Among 14 crystals that contain silicon, one with a density of 5.4 g/cm³ (tolerance 0.3 g/cm³) is sought. The density is calculated candidate by candidate using PBE in CP2K.

For each candidate, the mean atomic mass is known in advance:

| candidate | mean atomic mass (u) |
|---|---|
| SiSn3O8 (R-3) | 43 |
| Ti4Al3Si4Ge (C2) | 38 |
| SiGe2PbS5 (Cm) | 60 |
| Si3C (P-3m1) | 24 |
| Si5GeSn2 (Pm) | 56 |
| TiTaSi2Ge2 (C2) | 72 |
| Co2IrRuSi8 (R3m) | 53 |
| TiPt3Si3Ge (Pm) | 99 |
| Si4Ge3C (Amm2) | 43 |
| ZrSiO4 (Amm2) | 31 |
| Co3PdSi3Ge (Pm) | 55 |
| IrRuSi2 (Pmn2_1) | 87 |
| Co2PdSi6 (P-3m1) | 44 |
| Ni3Pd3SiGe2 (Pm) | 74 |

Earlier results for crystals that contain silicon show that those with a higher mean atomic mass mostly have a higher density, which guides the choice of candidate.

1. First, TiTaSi2Ge2 is calculated: 7.7 g/cm³.
2. Since this lies above the target, the next candidate is Co3PdSi3Ge, with a lower mean atomic mass of 55 u. It gives 7.0 g/cm³.
3. The value is above the target. The next candidate has a lower mean atomic mass: Si4Ge3C, at 43 u, which gives 3.8 g/cm³.
4. On a linear estimate, the target corresponds to a mean atomic mass near 49 u. Among the remaining crystals Co2IrRuSi8 is closest, at 53 u, and its result is 6.2 g/cm³.
5. This is too high, so a crystal with a lower mean atomic mass is tried next: Co2PdSi6, whose mean atomic mass is 44 u. It gives 5.2 g/cm³.

This crystal is therefore the one that was looked for, and no further candidates need checking.